Matching an elastic constant C12 within crystals of three elements

We search 10 crystals of three elements for an elastic constant C12 of 22.21 GPa within 3.00 GPa, running PET-OMAD-S+D3(BJ) in UPET 0.3.1 for one candidate after another.

Earlier calculations give the following values of volume per atom for the candidates.

```
candidate,volume per atom (Å³)
Si2SnC3 (P3m1),11.9
GaAlAs2 (P-4m2),22.1
AlGa2As3 (I-4m2),22.1
Mg5Te3Se2 (I-4m2),29.2
Zr3Ge3N8 (P-6),14.3
GaInSb2 (P-4m2),30.3
Sb2Te2S (R3m),27.0
Ga2InSb3 (P3m1),29.4
MgSnN2 (I-42d),13.7
Mg5TeSe4 (I4/m),20.4
```

For crystals of three elements, earlier results link a larger volume per atom to a lower elastic constant C12 in most cases. This trend guides which candidate is tried next.

1. For MgSnN2, the first candidate, the calculated elastic constant C12 is 107.19 GPa.
2. Since the value is too high, we choose GaInSb2, whose volume per atom is larger at 30.3 Å³. The result is 23.17 GPa.

With this result, the sought crystal is found and the search is complete.